Search over biaxial strain in the (001) plane for a chosen effective hole mass of Sn3Se2S4 (Cm)

Target: an effective hole mass of 0.632 mₑ for Sn3Se2S4 (Cm), within 0.003 mₑ. Calculations with r2SCAN+D3(BJ) in VASP 6.6.1 search over biaxial strain in the (001) plane. The search is limited to runs at -2.25, -1.5, -0.75 and 0 %.

A first calculation at 0 % yields 0.738 mₑ. The first run used the extreme setting and gave a value that is too high, so only settings on one side remain. The next is −1.5 %, which gives 0.639 mₑ. The last step went the right way but not far enough. At −2.25 %, further on, the result is 0.631 mₑ. This is within tolerance. Result: 0.631 mₑ at −2.25 %, after three runs. By interpolation, about −2.156 % would give exactly 0.632 mₑ.

The table below lists each run in the order it was made.

| strain (%) | hole mass (mₑ) |
|---|---|
| 0 | 0.738 |
| −1.5 | 0.639 |
| −2.25 | 0.631 |